Searching crystals of three elements for a target heat capacity at 300 K

We search 16 crystals of three elements for a heat capacity at 300 K of 24.2 J/(K·mol of atoms) within 0.3 J/(K·mol of atoms), running PBEsol in Quantum ESPRESSO for one candidate after another. The candidates and their known mean atomic masses are listed here.

| candidate | structure | mean atomic mass (u) |
|---|---|---|
| ZrHfO4 | I4_1/a | 56 |
| CsRbF2 | P4/mmm | 64 |
| ScAlN2 | P3m1 | 25 |
| MgHgS2 | R3m | 72 |
| CsRbCl2 | P4/mmm | 72 |
| Al2PN | P-4m2 | 25 |
| TaAlFe2 | Heusler | 80 |
| Pb4TeSe3 | Pm-3m | 149 |
| Mg2SeS | P4/mmm | 40 |
| Al2CuRh | Heusler | 55 |
| GaAlAs2 | R3m | 62 |
| ScNiSb | half-Heusler | 75 |
| LiZnCu2 | Heusler | 50 |
| Zr2CO | R-3m | 53 |
| BaMg2Si2 | I4/mmm | 48 |
| AlGaAu | half-Heusler | 98 |

In earlier results for crystals of three elements, the heat capacity at 300 K is mostly higher where the mean atomic mass is higher. The search relies on this within these crystals.

The first candidate is GaAlAs2, with a heat capacity at 300 K of 22.7 J/(K·mol of atoms).

That is too low, so a crystal with a higher mean atomic mass comes next: TaAlFe2, with a mean atomic mass of 80 u. It gives 22.1 J/(K·mol of atoms).

The result for TaAlFe2 moved away from the target, against the rule of thumb, so the mean atomic mass is not all that counts. Since the value is too low, we choose AlGaAu, whose mean atomic mass is higher at 98 u. The result is 24.1 J/(K·mol of atoms).

The search therefore ends here, with this crystal as the one sought.